### Finding a crystal with a chosen band gap among crystals of space group P-3

Which of 8 crystals of space group P-3 has a band gap of 2.777 eV, within 0.070 eV? To answer this, candidates are calculated one after another with PBE in CP2K. The calculations used crystal structures that had been relaxed beforehand with PBEsol.

The mean atomic mass is already known for each candidate and is listed in the table below.

```
candidate    mean atomic mass (u)
BaGa2Si2O8                   35.5
Rb2Sn2Pb2O7                  71.9
Cs2Sn2Pb2O7                  79.2
Na2TeO3                      36.9
BaIn2Si2O8                   42.4
BaSc2Si2O8                   31.6
BaAl2Si2O8                   28.9
K2TeO3                       42.3
```

For crystals of space group P-3, earlier results show that a higher mean atomic mass mostly goes with a smaller band gap, and the choice of candidates followed this trend. BaIn2Si2O8 is calculated first, with a result of 3.203 eV. Because this is too high, we move to a higher mean atomic mass and calculate Rb2Sn2Pb2O7, whose mean atomic mass is 71.9 u. This gives 2.824 eV. This crystal meets the target within the tolerance, which ended the search after two runs.